For SnSiO4 (P2_1/c), the effective hole mass is to be brought to 1.483 mₑ, within 0.005 mₑ, by choosing the biaxial strain in the (001) plane. Calculations with PBEsol in VASP 6.6.1 at different settings settle the question. Calculations are available only at -2.4, -1.2, 0, +1.2 and +2.4 %, so the answer has to be chosen from among these settings.

Starting at 0 %, the result is 1.410 mₑ. This is too low, and with a single run it is not clear which way to go, so a second run is made at -2.4 %. It gives 1.375 mₑ. The direction was wrong. Going to the other side, to +1.2 %, yields 1.439 mₑ. On a straight line through the last two points, the target lies at about +3.7 %. The closest setting we can use is +2.4 %, and there the result is 1.480 mₑ. With this result inside the tolerance, the search is finished.